Which of the 14 crystals that contain silicon reaches a minimum direct gap of 1.5 eV, within 0.2 eV, follows from calculations with r2SCAN0 in VASP, run for one candidate at a time. A separate method, PBE, supplies the relaxed crystal structures used here. Below, the table shows the mean atomic mass of each candidate, available beforehand.

```
candidate          mean atomic mass (u)
SiPbC2 (P-4m2)                     64.8
Si2PbN4 (I-42d)                    45.6
Mg6SiO8 (P6_3mc)                   20.1
ZrHfSi2O8 (P2)                     37.8
HfSi2GeO8 (I-4m2)                  36.3
Si2GeN4 (I-42d)                    26.4
HfSi2N4 (I-42d)                    41.5
CdSiN2 (P3m1)                      42.1
ZrSiGeO6 (P2)                      32.0
ZrTiSi2O8 (P1)                     26.9
HfSi2SnO8 (I-4m2)                  40.1
SiSn6O8 (P6_3mc)                   57.9
SiGe7 (P3m1)                       67.1
Si3SnO8 (Fmm2)                     27.6
```

In earlier results for crystals that contain silicon, the minimum direct gap is mostly smaller when the mean atomic mass is higher. The candidates are chosen with this in mind.

1. The search starts with Mg6SiO8, whose minimum direct gap comes out at 3.1 eV.
2. Too high. A candidate with a higher mean atomic mass follows, namely ZrSiGeO6 at 32.0 u, and yields 7.3 eV.
3. ZrSiGeO6 moves the result away from the target, which shows that the mean atomic mass alone does not decide the outcome. Since the value lies above the target, the search picks SiGe7, whose mean atomic mass of 67.1 u is higher. It gives 1.4 eV.

After three runs, SiGe7 reaches the target with a value of 1.4 eV.